For 10 crystals of space group C2, the question is which one has a formation energy of -0.5614 eV/atom, give or take 0.0500 eV/atom. The formation energy of each candidate is calculated in turn with PBE in VASP 6.6.1.

For each candidate, the volume per atom is already known from earlier calculations:

\begin{tabular}{lr}
\hline
candidate & volume per atom (Å³) \\
\hline
ZrHf3Ta2N6 & 11.40 \\
Pr2Mn2OsB5 & 13.46 \\
Mg2Se3C2O3 & 20.57 \\
CuAuSi4Sn4 & 21.40 \\
Zr6Hf2C3N5 & 12.37 \\
MnZnSb2O7 & 14.99 \\
Zr3Si2GeN8 & 12.41 \\
Al7InAs2P6 & 22.11 \\
Y2Sc4Al3GaIn2N12 & 11.56 \\
Y2Sc3AlN6 & 12.26 \\
\hline
\end{tabular}

For crystals of space group C2, earlier results suggest that the formation energy is mostly higher where the volume per atom is larger. Candidates are chosen with this in mind. The search begins with ZrHf3Ta2N6, which gives -1.4921 eV/atom. Since the value is below the target, a candidate with a larger volume per atom is chosen: Mg2Se3C2O3, at 20.57 Å³. Its result is -0.9571 eV/atom. Too low. The search turns to Al7InAs2P6, whose volume per atom of 22.11 Å³ is larger, and finds -0.5390 eV/atom. With this result, the search has found its crystal.